Among 13 crystals with the half-Heusler structure, one with a formation energy of −1.0010 eV/atom (tolerance 0.0400 eV/atom) is wanted. Candidates are calculated singly with r2SCAN in the unnamed plane-wave code.

The table lists the volume per atom of each candidate, taken from earlier calculations.

| candidate | volume per atom (Å³) |
|---|---|
| MgAgSn | 22.7 |
| LiInSn | 22.8 |
| PtIrSi | 14.9 |
| NiSnC | 14.1 |
| YPtSb | 23.8 |
| LuAuSn | 24.0 |
| LiMgBi | 22.9 |
| RbNaSe | 35.9 |
| PdGeAs | 18.6 |
| MgAuSn | 22.3 |
| MgNiSb | 18.3 |
| DyPtBi | 25.2 |
| MgCuSn | 19.7 |

For crystals with the half-Heusler structure, earlier results link a larger volume per atom to a lower formation energy in most cases. This trend guides which candidate is tried next. We start with MgCuSn. Its formation energy comes out as −0.1886 eV/atom. Since the value is too high, we choose DyPtBi, whose volume per atom is larger at 25.2 Å³. The result is −0.9770 eV/atom. The search therefore ends here, with this crystal as the one sought.